Finding the biaxial strain in the (001) plane that gives Sc2GeTe3Se (Imm2) its target density

At which biaxial strain in the (001) plane does the density of Sc2GeTe3Se (Imm2) hit 5.307 g/cm³, within 0.010 g/cm³? We find out by running PBE calculations in GPAW 26.7.0. The choice is restricted to the settings we can actually run, which are -3.6, -2.4, -1.2 and 0 %.

At -3.6 %, the first result is 5.559 g/cm³. So far the result is too high. We know that stretching a crystal usually lowers its density, so that points to -1.2 % as the next setting. It gives 5.399 g/cm³.

A linear estimate from the last two points puts the target near +0.2 %, so we run the closest setting, 0 %, and get 5.306 g/cm³. That is inside the tolerance, so the search stops here after three runs.